I looked for a longitudinal speed of sound of 12.3 km/s, within 0.2 km/s, among 13 crystals that contain carbon. Each candidate was calculated in turn, using GFN1-xTB in tblite. These are the known mean atomic masses of the candidates:

\begin{tabular}{lrr}
\hline
candidate & structure & mean atomic mass (u) \\
\hline
SiC2 & P3m1 & 17 \\
TiVC2 & Imma & 31 \\
Ti5C2N3 & R-3m & 31 \\
Si3Ge2PbC2 & P3m1 & 58 \\
Si9Ge2PbC12 & P3m1 & 31 \\
Ti2VCN2 & C2 & 31 \\
ZrSi3Ge3C & P3m1 & 51 \\
NbSi3Ge2C2 & Cm & 43 \\
Si5SnC6 & Cm & 28 \\
HfTi5C2N2 & C2 & 47 \\
Si3PbC4 & Pmm2 & 42 \\
Ti5CN4 & C2/m & 31 \\
Ti2VC3 & Immm & 30 \\
\hline
\end{tabular}

Earlier results for crystals that contain carbon show that those with a higher mean atomic mass mostly have a lower longitudinal speed of sound. I used that to pick the next candidate. Si3PbC4 came first, with a result of 7.6 km/s. Too low. Next was SiC2, with a lower mean atomic mass of 17 u. The result was 12.2 km/s. This one fits, so I stopped here.